### Search over share of Al replaced by Zn for a wanted density of Mg5Al3 (Amm2)

The question addressed is which share of Al replaced by Zn gives Mg5Al3 (Amm2) a density of 3.598 g/cm³ to within 0.070 g/cm³. The answer comes from a series of r2SCAN calculations in the unnamed plane-wave code. No runs can be made between the listed settings, which are 0, 33.3, 66.7 and 100 %.

The initial run is made at 33.3 % and returns 2.582 g/cm³.

Because the result is too low and one run cannot tell which way to go, 0 % is tried as a second setting, giving 2.133 g/cm³.

Since the last change moved the value away from the target, the setting is taken to the other side, to 66.7 %. The result there is 3.066 g/cm³.

The last step moved the value in the right direction but not far enough, so the next run goes further, to 100 %, and gives 3.565 g/cm³.

This meets the target within the allowed tolerance, and the search ends with four runs in total.